Among 14 point defects in crystals that contain aluminium, one with a substitution energy of −0.44 eV, within 0.10 eV, was sought. Candidates were calculated one after another with PET-OMat-S, using UPET 0.3.1.

The change in volume per atom of each candidate, known from earlier calculations, was as follows.

| candidate | crystal structure | defect | change in volume (%) |
|---|---|---|---|
| Al2AsP | R3m | S-doped, +1.5% biaxial strain in the (0001) plane, cell of 28 atoms | −0.457 |
| AlGa2In3N6 | P3m1 | Cd-doped, cell of 36 atoms | 0.350 |
| AlAgTe2 | Pm | Pt-doped, cell of 32 atoms | −1.117 |
| Al6Co2Ni3Ir | I4/mmm | Cu-doped, cell of 24 atoms | 0.707 |
| TaNbAl6 | P4/mmm | Ti-doped, cell of 32 atoms | −0.165 |
| AlGa5Sb6 | Cm | In-doped, cell of 24 atoms | 1.700 |
| Al2GaN3 | Cmc2_1 | In-doped, cell of 24 atoms | 2.822 |
| AlGa3P4 | P-4m2 | Sb-doped, cell of 32 atoms | 2.301 |
| Mg2AlAgTe4 | I-42m | Cd-doped, cell of 40 atoms | 0.942 |
| YSc2AlN4 | P2/m | Si-doped, cell of 32 atoms | 0.082 |
| ScAl5N6 | R3 | Pb-doped, cell of 48 atoms | 1.089 |
| Al3GaSb2P2 | P-4m2 | S-doped, cell of 32 atoms | 0.139 |
| Al3CuPt | P-3m1 | Zn-doped, cell of 30 atoms | 0.145 |
| Sc5AlN6 | C2/m | Hf-doped, cell of 36 atoms | 0.180 |

The search was guided by a trend seen earlier for point defects in crystals that contain aluminium: where the change in volume per atom was larger, the substitution energy was mostly higher as well.

First, Cd-doped Mg2AlAgTe4 was taken, giving a substitution energy of 0.43 eV.

The value lay above the target, so Cd-doped AlGa2In3N6, with a smaller change in volume per atom (0.350 %), followed. It gave 1.86 eV.

Against expectation, Cd-doped AlGa2In3N6 moved the result away from the target, showing that the change in volume per atom did not settle the matter. To bring the value down, Pt-doped AlAgTe2 was calculated next, its change in volume per atom being −1.117 % and thus smaller. The result was −1.22 eV.

Taking a linear estimate through the two latest results, the target corresponded to a change in volume per atom of about −0.745 %. S-doped Al2AsP came nearest with −0.457 % and gave −0.47 eV.

This was the crystal sought, and the search ended after four runs.